Which of 10 crystals that contain aluminium has a band gap of 4.5 eV, within 0.2 eV? We calculate the band gap for one candidate at a time, using r2SCAN in the unnamed code.

Below is the shortest interatomic distance of each candidate. These numbers are from earlier calculations.

| candidate | structure | shortest distance (Å) |
|---|---|---|
| CaAlSiH | P3m1 | 1.733 |
| TiAl3 | I4/mmm | 2.704 |
| AlRu | CsCl type | 2.583 |
| AlNi | CsCl type | 2.480 |
| AlNi3 | Cu3Au type | 2.493 |
| V2AlC | P6_3/mmc | 2.009 |
| GaAlAs2 | R3m | 2.453 |
| LiAlH4 | I4_1/a | 1.634 |
| AlP | zinc blende | 2.372 |
| LaAlO3 | R-3c | 1.903 |

The choice was guided by earlier results for crystals that contain aluminium. In that group, those with a larger shortest interatomic distance mostly have a smaller band gap.

First we calculate TiAl3. It gives 0.0 eV. This is too low. So we pick a crystal with a smaller shortest interatomic distance: CaAlSiH, with 1.733 Å. It gives 0.6 eV. That value is too low. We move to a smaller shortest interatomic distance and take LiAlH4, whose shortest interatomic distance is 1.634 Å. The result is 4.6 eV. This is within the tolerance of the target. So this is the crystal we were looking for.